Which of 10 crystals that contain hafnium has a mean nearest-neighbour distance of 2.455 Å, within 0.020 Å? The mean nearest-neighbour distance is calculated with LDA in VASP, one candidate at a time. The known mean atomic masses of the candidates are listed below.

```
candidate   structure  mean atomic mass (u)
ZrHf2GeO8        Amm2                  54.1
ZrHf2Ge3O9     P4/mmm                  54.0
Sr2HfTiO6        Amm2                  49.8
Ce2HfO6         P-3m1                  61.6
ZrHfSi2O8        C222                  37.8
HfTiV2O8         Imm2                  38.0
HfTi2CrN4        P2/m                  47.8
ZrHfPb2O6        Pmm2                  78.0
HfZn6W         P4/mmm                  94.3
RbCaHfNbO6      F-43m                  49.3
```

Earlier results for crystals that contain hafnium link mean atomic mass and mean nearest-neighbour distance: where the mean atomic mass is higher, the mean nearest-neighbour distance is mostly larger. This rule guides the search. The search starts with HfTi2CrN4, which gives 2.087 Å. The value falls short, so the next candidate has a higher mean atomic mass: ZrHfPb2O6 (78.0 u), giving 2.116 Å. The result is too low. Next is HfZn6W, whose mean atomic mass is higher at 94.3 u, and it gives 2.687 Å. No untried candidate has a mean atomic mass between 78.0 u and 94.3 u, which is where the results so far and the search rule put the wanted crystal. The search therefore stops. Its closest result was 2.687 Å, for HfZn6W.